## The mean nearest-neighbour distance of Y2TaNbO8 (P-4m2) as a function of the biaxial strain in the (100) plane

Calculations with PBEsol in Quantum ESPRESSO are used to find a biaxial strain in the (100) plane for Y2TaNbO8 (P-4m2). At that setting, the mean nearest-neighbour distance should equal 2.0042 Å within 0.0006 Å. Runs are possible at -1.5, -1, -0.5 and 0 %, and at no other setting.

The search starts at 0 %, which gives 2.0089 Å.

The current value is too high. We recall that stretching a crystal usually moves its atoms apart. This points to -1 % as the next setting, and the calculation gives 2.0004 Å.

A linear estimate from the last two results points to about -0.55 %. We take the closest setting, -0.5 %, and obtain 2.0046 Å.

The result is close enough to 2.0042 Å. The search is complete after three runs.

The following table summarises the runs. The order is that in which they were carried out.

| strain (%) | mean nearest-neighbour distance (Å) |
|---|---|
| 0 | 2.0089 |
| -1 | 2.0004 |
| -0.5 | 2.0046 |